**Search for the biaxial strain in the (111) plane that gives SiC (zinc blende) a target maximum zone-centre phonon frequency without LO shift**

The question is at which biaxial strain in the (111) plane the maximum zone-centre phonon frequency without LO shift of SiC (zinc blende) reaches 819.31 cm⁻¹, within 3.00 cm⁻¹. Calculations with PBE in Quantum ESPRESSO answer it. Calculations can be performed at -2, -1, 0, +1 and +2 % and at no other setting.

Run 1: 0 %. Result: 776.48 cm⁻¹. This value is too low. One run does not show which way to go. A second run is therefore made at +1 %. It gives 771.35 cm⁻¹.

The result moved away from the target. So the search turns to -2 %, on the other side. It gives 817.30 cm⁻¹. The target of 819.31 cm⁻¹ is met within the tolerance. The search stops here.